A crystal with a prescribed band gap from among crystals of space group Pm

Among 11 crystals of space group Pm, I looked for one with a band gap of 3.4 eV within 0.1 eV, calculating the band gap with r2SCAN in the unnamed code for one candidate at a time. Earlier calculations provide the volume per atom for each of the candidates. These values are collected in the table below.

\begin{tabular}{lr}
\hline
candidate & volume per atom (Å³) \\
\hline
Ge5CN8 & 11.3 \\
Ga4As3P & 22.1 \\
Al & 16.0 \\
Si7C & 17.3 \\
SiC5N8 & 6.8 \\
La3GaN4 & 19.0 \\
ZrC & 13.6 \\
GaAl3N4 & 10.7 \\
Ge2SiN4 & 11.7 \\
Ge2CN4 & 10.1 \\
Si5CN8 & 9.7 \\
\hline
\end{tabular}

Among crystals of space group Pm, a larger volume per atom has in earlier calculations mostly gone together with a smaller band gap, and I relied on this to choose the next candidate.

I began with Ga4As3P and found a band gap of 1.2 eV.

Since the result is below the target, the next candidate was Al, with a smaller volume per atom of 16.0 Å³. This gave 0.0 eV.

The result for Al moved away from the target, contrary to the rule of thumb, so the volume per atom is evidently not all that matters. I continued the search nonetheless. Since the result is below the target, the next candidate was SiC5N8, with a smaller volume per atom of 6.8 Å³. This gave 3.3 eV.

This agrees with 3.4 eV within the tolerance, so no further candidates needed to be examined.